Which of 9 crystals of space group I-4m2 has a band gap of 4.62 eV, within 0.20 eV? Candidates are calculated one after another with SOGGA in VASP. The formation energy of each candidate is known from earlier calculations and is listed below.

```
candidate   formation energy (eV/atom)
Zr2SiGeO8                      -2.9093
MgZn2SeS2                      -0.8964
ZrHfSiGeO8                     -2.9378
Zn2BeSeS2                      -0.7632
Nb4CN2                         -1.0149
Ti4CN2                         -1.4473
Zr4CN2                         -1.4096
Hf2SiGeO8                      -2.9666
Hf4CN2                         -1.4350
```

The choice is guided by a trend seen in earlier results for crystals of space group I-4m2: as the formation energy rises, the band gap mostly falls.

1. A band gap of 0.00 eV is obtained for Zr4CN2, the first candidate.
2. Too low. A lower formation energy is chosen next, that of Hf2SiGeO8 (-2.9666 eV/atom), which yields 4.85 eV.
3. A straight line through the last two results puts the target at a formation energy of about -2.8928 eV/atom. Zr2SiGeO8 comes nearest among those left (-2.9093 eV/atom) and gives 4.70 eV.

With three runs made in total, this crystal is identified as the one sought.